The task is to find, among 9 crystals of space group P3m1, a crystal whose minimum direct gap is 0.828 eV, within 0.100 eV. Each candidate is calculated in turn with PBEsol as implemented in CP2K. Relaxation of the crystal structures had been carried out earlier, with r2SCAN. Each candidate's mean atomic mass is available beforehand and is shown below.

| candidate | mean atomic mass (u) |
|---|---|
| ZrHfSiO6 | 43.75 |
| MgCdSe2 | 73.66 |
| Zn8Se3S5 | 57.52 |
| ZrHfSnO6 | 53.82 |
| ZrHfGeO6 | 48.70 |
| ZrSi7C8 | 23.99 |
| Si7GeC8 | 22.83 |
| Ga2AsP | 61.34 |
| Al2SbAs | 62.66 |

Earlier results for crystals of space group P3m1 show that those with a higher mean atomic mass mostly have a smaller minimum direct gap. This tendency guides the choice among the candidates.

1. The first candidate is Si7GeC8, with a minimum direct gap of 3.199 eV.
2. The result lies above the target. Moving to a higher mean atomic mass, we calculate Ga2AsP (mean atomic mass 61.34 u) and find 0.841 eV.

With this result, the crystal sought has been found, after two runs in total.